### Adjusting thickness of a film with (11-20) faces to reach a target density of states near the Fermi level for TaNbN2 (P-6m2)

This section describes a search for the thickness of a film with (11-20) faces at which the calculated density of states near the Fermi level of TaNbN2 (P-6m2) equals 0.39 states/eV per atom within 0.02 states/eV per atom. All runs used LDA as implemented in SIESTA. All calculations used structures that had been relaxed beforehand with PBEsol. Runs are available at 4.4, 5.9, 7.4 and 8.9 Å and at no other settings.

The first run, at 5.9 Å, gives 0.64 states/eV per atom.

Since the first value is above the target and its dependence on the setting is not yet known, a second run at 4.4 Å was made. The result is 0.75 states/eV per atom.

The last step went in the wrong direction, so the next run was made on the other side, at 7.4 Å. It gives 0.51 states/eV per atom.

As the value moved towards the target without reaching it, we went on to 8.9 Å, where the result is 0.39 states/eV per atom.

This meets the target within the tolerance, and the search is therefore complete.